Screening of crystals of space group P4/nmm for a prescribed band gap

The search covers 10 crystals of space group P4/nmm, with a target band gap of 0.428 eV and a tolerance of 0.100 eV. Calculations are made with PBE in ABINIT, one candidate at a time. For each candidate, the formation energy from previous calculations is shown in the table below.

| candidate | formation energy (eV/atom) |
|---|---|
| BaHCl | −1.63 |
| VN | −1.02 |
| TiGe | −0.42 |
| BaTiSnPbO6 | −2.19 |
| SrSnN2 | −0.24 |
| CuPbOF | −1.00 |
| BaSrF4 | −3.88 |
| RbKSeBr6 | −1.01 |
| AlCu | −0.15 |
| SrTiN2 | −1.40 |

In choosing among the candidates, use is made of the observation that, for crystals of space group P4/nmm, a higher formation energy mostly goes with a smaller band gap.

First, BaTiSnPbO6 is calculated. Its band gap is 2.805 eV.

This is too high, so a crystal with a higher formation energy is taken next: CuPbOF, with −1.00 eV/atom. It gives 0.404 eV.

The crystal sought is thus identified after two runs.